Using VASP with PBE0, several runs were made to find the volume per atom at which B (Pm-3m) has a pressure of -0.2 GPa, allowing a difference of 1.0 GPa. Calculations can only be carried out at the following settings: 6.432, 6.566, 6.968 and 7.102 Å³.

The search starts at 7.102 Å³, where the result is -17.4 GPa. At this stage the value is too low. Since a smaller volume means a higher pressure, the search moved to 6.968 Å³, and the calculation there gave -13.7 GPa.

A linear estimate from the last two runs gives about 6.48 Å³. The next run is therefore made at 6.432 Å³, the nearest available setting, and gives 5.1 GPa. From the last two runs, a straight line would reach the target near 6.58 Å³. Since the nearest available setting is 6.566 Å³, the next run uses it and gives -0.3 GPa. Since this lies within the tolerance, no further runs are needed.